The aim is to identify which of 11 crystals that contain magnesium has a minimum direct gap of 2.58 eV, within 0.10 eV. The minimum direct gap is calculated for one candidate at a time with HSEsol in VASP 6.6.1. Prior to these calculations, the structures had been relaxed using PBE.

The mean atomic mass is known for all candidates, as shown in the table.

| candidate | structure | mean atomic mass (u) |
|---|---|---|
| MgZn5Cd2Te8 | P3m1 | 99.8 |
| Mg2ZnTe2S | P3m1 | 66.9 |
| MgHgTeSe | Pmm2 | 107.9 |
| MgZn2SeS2 | P3m1 | 49.7 |
| MgPbSe2 | I4/mcm | 97.4 |
| MgCdSe2 | P3m1 | 73.7 |
| MgGeO3 | C2/c | 29.0 |
| MgZnSeS | P3m1 | 50.2 |
| MgSiN2 | R3m | 20.1 |
| Mg4Te3Se | Cm | 69.9 |
| MgTiO3 | R-3 | 24.0 |

Earlier results for crystals that contain magnesium show that those with a higher mean atomic mass mostly have a smaller minimum direct gap. This is used to guide the choice of candidates. A first calculation for MgTiO3 gave a minimum direct gap of 5.19 eV. Since the value was above the target, MgCdSe2 was tried next, with a higher mean atomic mass of 73.7 u. The result was 2.14 eV. Joining the last two results by a straight line, the target corresponds to a mean atomic mass of approximately 66.5 u. The calculation for Mg2ZnTe2S, the nearest remaining candidate at 66.9 u, gave 1.38 eV. The value obtained for Mg2ZnTe2S runs counter to the rule of thumb, indicating that the mean atomic mass is not all that matters. The search is therefore continued. As the last result is too low, MgZn2SeS2, with a lower mean atomic mass (49.7 u), was calculated next and gave 2.67 eV. The value falls within the tolerance, so the search was stopped at this crystal.